At which pressure does the band gap of GaAl3N4 (Pm-3m) reach 1.910 eV? A deviation of 0.020 eV is allowed. The runs use revPBE in VASP. The settings at which a calculation may be performed are restricted to 0, 4, 8 and 16 GPa.

A first calculation at 0 GPa gives 1.674 eV. The first value was too low. It came from a setting at the end of the range. Every other setting lies on the same side. We try 8 GPa and get 1.916 eV. This is within the tolerance. The search ends here.